Here the question is which of 11 films that contain silicon reaches an ionisation energy of 8.263 eV within 0.100 eV, answered by calculating one candidate at a time with r2SCAN in VASP. The band gap of each candidate, known from earlier calculations, is listed in the following table.

\begin{tabular}{lrrr}
\hline
candidate & crystal structure & film & band gap (eV) \\
\hline
CdSiTeC(11-20) & R3m & 5.8 Å & 0.9 \\
GaSiO3(10-10) & P-31m & 8.1 Å & 3.8 \\
BeSiAs2(110) & I-42d & 15.1 Å & 0.6 \\
CdAg2SiS4(100) & I-42m & 13.8 Å & 1.1 \\
SnSiO4(110) & C222\_1 & 15.3 Å & 3.3 \\
Si3Sn(11-20) & P3m1 & 8.0 Å, H-capped & 1.8 \\
SiN2(110) & Pa-3 & 7.9 Å & 0.8 \\
SiSn(0001) & P-6m2 & 7.0 Å, H-capped & 0.7 \\
SiO2(001) & rutile & 5.3 Å & 5.1 \\
Al2Si2O7(001) & C2/c & 13.2 Å & 5.5 \\
Si3GeSn2(11-20) & P3m1 & 4.1 Å, H-capped & 2.2 \\
\hline
\end{tabular}

Since, for films that contain silicon, a larger band gap has mostly been found together with a higher ionisation energy, this trend served as a guide for the choice.

Calculation starts with BeSiAs2(110), which gives 5.407 eV. Since the value falls short, a candidate with a larger band gap comes next. That is SiO2(001) (5.1 eV), which gives 8.261 eV. Because this result lies within the tolerance, this crystal is the one sought, identified after two runs.